### Selecting among crystals that contain lanthanum by volume per atom

We look for a crystal with a volume per atom of 14.761 Å³, within 0.600 Å³, among 12 crystals that contain lanthanum. Candidates are calculated one at a time with PBE, using VASP 6.6.1.

Below is a table of the candidates and their known mean atomic mass.

```
candidate     structure  mean atomic mass (u)
La4Se3S           Pm-3m                   103
LaAlNi             Pnma                    75
La2YAl3O9          Cmmm                    39
LiLaTi2O6        P4/mmm                    34
LaLuTi2O6        P4/mmm                    51
La2O3              Pbcn                    65
LaGaCo2            Pnma                    82
La3Ge2N3O4         Immm                    56
La3Ga5Co2Sn4       Immm                    97
Ba2LaFeO6         Fm-3m                    57
Ba2LaTaO6         Fm-3m                    69
La4SbAs3          Pm-3m                   113
```

Earlier results for crystals that contain lanthanum show that those with a higher mean atomic mass mostly have a larger volume per atom. This guides the choice of candidates. First, La2YAl3O9 is calculated, giving 10.791 Å³. The result is below the target. We therefore move to a crystal with a higher mean atomic mass, namely La3Ge2N3O4 (56 u), which gives 12.990 Å³. A straight line through the last two results puts the target at a mean atomic mass of about 70 u. Of the candidates left, Ba2LaTaO6 comes nearest, at 69 u, and it gives 16.797 Å³. From the last two results, a straight line reaches the target at a mean atomic mass of roughly 62 u. The remaining candidate closest to this is La2O3, at 65 u, and it gives 17.387 Å³. With La2O3, the value moved away from the target despite the rule of thumb, so the mean atomic mass is not the whole story. The search carries on from here. Since the value is too high, the next choice is Ba2LaFeO6, with a lower mean atomic mass of 57 u. The result is 15.157 Å³. This is the crystal the search was looking for.